Which biaxial strain in the (100) plane gives SiGe (Pmma) a density of 3.96 g/cm³, within 0.01 g/cm³? Each run is a PBE calculation in VASP 6.6.1. Calculations can be done at -2.4, -1.2, 0, +1.2 and +2.4 % only.

Run 1 at 0 % yields 3.81 g/cm³. The value so far is too low. Since stretching a crystal usually lowers its density, the next setting is -1.2 %, which gives 3.88 g/cm³. A straight line through the last two runs reaches the target at about -2.6 %. Nearest available setting: -2.4 %, giving 3.96 g/cm³. This is within the tolerance, so the search ends.